**The density of crystals that contain carbon: a screening study**

This search looks among 12 crystals that contain carbon for a density of 5.7 g/cm³ within 0.4 g/cm³. Candidates are taken one by one, and each is calculated with PBEsol in VASP.

The following table lists the candidates together with their known mean atomic mass.

\begin{tabular}{lr}
\hline
candidate & mean atomic mass (u) \\
\hline
Y6AlGaC2 (P4/mmm) & 65 \\
AgCNO (R3m) & 37 \\
LiC (WC type) & 9 \\
Ge3C (P-3m1) & 57 \\
TiPb2C3 (P3m1) & 83 \\
Si12GeC3 (Pm) & 28 \\
Ba2Sc2As2C (P-6m2) & 75 \\
NbW2CN2 (Amm2) & 83 \\
TaNb5C6 (P-62m) & 60 \\
Hf3C2N (C2/m) & 96 \\
Ti2GaC (P6\_3/mmc) & 44 \\
CsAuC2N2 (R-3) & 64 \\
\hline
\end{tabular}

Among crystals that contain carbon, a higher mean atomic mass has mostly gone with a higher density in earlier results. This guides which candidate to try next.

Hf3C2N is the first candidate. Its result is 13.3 g/cm³.

Because the last result is too high, the next choice is Ti2GaC, a crystal with a lower mean atomic mass (44 u). It gives 5.5 g/cm³.

The result is within the tolerance, so this is the crystal we were looking for.